The target was a volume per atom of 11.5 Å³, with a tolerance of 0.6 Å³, and the candidates were 11 crystals that contain tin. Each run used PBE in SIESTA and covered a single candidate.

The mean atomic mass of each candidate was already known and was listed in the table below.

```
candidate	structure	mean atomic mass (u)
HfSiSn2O8	Cmmm	47.67
PdSn4	Ccce	116.25
CuAuSn2	R3	124.48
CuPdSnBi	Pmm2	124.41
SiGe4SnN8	R3m	39.24
CuAuSn4Pb4	C2	156.42
CdSnF6	R-3	43.14
Si3Ge3Sn2	R3m	67.45
SiSn	I2_12_12_1	73.40
GeSn2C	R3m	80.52
SnO2	I-42d	50.24
```

For crystals that contain tin, earlier results indicated that a higher mean atomic mass mostly went with a larger volume per atom. We used this to choose among the candidates.

A first run was made for CuAuSn4Pb4, giving 27.8 Å³. Since the last result was too high, a candidate with a lower mean atomic mass was taken. For HfSiSn2O8 (47.67 u), 11.6 Å³ was obtained. This crystal met the target within the tolerance, and the search ended after two runs.